The task is to find the share of Cd replaced by Hg at which Cd5Te4Se (I-4) has a band gap of 0.437 eV, within 0.070 eV. Each trial is an HSE06 calculation in VASP 6.6.1. It should be borne in mind that the atomic positions and cell shapes come from a prior relaxation with r2SCAN. The calculations can be carried out only at the following settings: 0, 20, 60 and 100 %.

We begin at 100 % and obtain 0.000 eV. With the first run made at a limit of the range and its value too low, settings on only one side are left for consideration. 20 % is selected next. The result is 1.075 eV. Drawing a straight line through the two most recent results, we expect the target near 67 %. We therefore run at 60 %, the closest setting to hand, and obtain 0.429 eV. The value is now close enough to 0.437 eV, and no further runs are needed.